Among 10 crystals that contain zirconium, I wanted to find one with a band gap of 3.70 eV, allowing 0.10 eV. Rather than calculating all of them, I computed the band gap with BLYP in Quantum ESPRESSO 7.5 for one candidate after another. Before these calculations, I relaxed the structures with a different method, PBEsol.

The candidates and their known mean atomic masses are as follows.

```
candidate      structure  mean atomic mass (u)
Sc2ZrPbO6         P2_1/c                 48.43
ZrGeO4            I4_1/a                 37.98
Ba2Sc4ZrNbO12         Pm                 41.53
ZrHfMo2O8           C222                 49.13
Sr2ZrSnO6           Pmm2                 48.12
ZrO2              P2_1/c                 41.07
Zr3HfO8             C2/m                 48.35
Zr2Hf3W3C4          P3m1                109.79
ZrSO               P-4m2                 46.43
ZrTiIr4            F-43m                151.33
```

In earlier results for crystals that contain zirconium, the mean atomic mass and the band gap have mostly moved in opposite directions, a higher mean atomic mass going with a smaller band gap. I follow this trend in picking the next candidate. The search starts with Ba2Sc4ZrNbO12. Its band gap is 0.00 eV. The result is below the target. Moving to a lower mean atomic mass, I took ZrGeO4, at 37.98 u, which gives 3.98 eV. Since the value exceeds the target, the next candidate should have a higher mean atomic mass. I chose ZrO2 (41.07 u) and obtained 3.71 eV. I stop here, since this crystal meets the target of 3.70 eV.